For TiN (rock salt), the mean nearest-neighbour distance should come to 2.084 Å, within 0.001 Å, and the task is to find the biaxial strain in the (001) plane that does this. Calculations are made with PET-OMAD-S in UPET. The setup allows runs at 0, +0.75, +1.5 and +2.25 %, with no settings in between or beyond these.

Starting at 0 %, the calculation gives 2.101 Å.

The starting point was the extreme setting, and the value it produced was too high. Because no setting lies further out, the remaining candidates are all on one side. Running +1.5 % gives 2.088 Å.

From the last two runs, a linear estimate gives +1.96 %. The closest setting available is +2.25 %, and it gives 2.082 Å.

The target of 2.084 Å sits between the results for +1.5 % and +2.25 %, two neighbouring settings, and neither result is close enough. So the search stops here without a match. The closest run is +2.25 %, which gives 2.082 Å. A straight line between the two results would cross the target at about +2.00 %.